The question was at which biaxial strain in the (11-20) plane the band gap of NbGaC2 (P6_3mc) comes to 1.015 eV, within 0.002 eV. We answered it with HSE06@PBE calculations in GPAW. Before these calculations, the structures were relaxed with PBEsol, which is a different method. The accessible settings are restricted to -1.5, 0, +1.5 and +3 %.

The starting point was 0 %, which gave 0.990 eV. Since one run alone gives no direction and the value was too low, a second run followed at -1.5 %. It yielded 0.886 eV.

Since the last step led away from the target, the next run was placed at +3 % in the opposite direction. It yielded 1.014 eV. This lies within the tolerance of the target value. No further runs are needed.

A complete record of the runs, in the order in which they were made, is given in the table below.

```
strain (%)  band gap (eV)
0                   0.990
-1.5                0.886
3                   1.014
```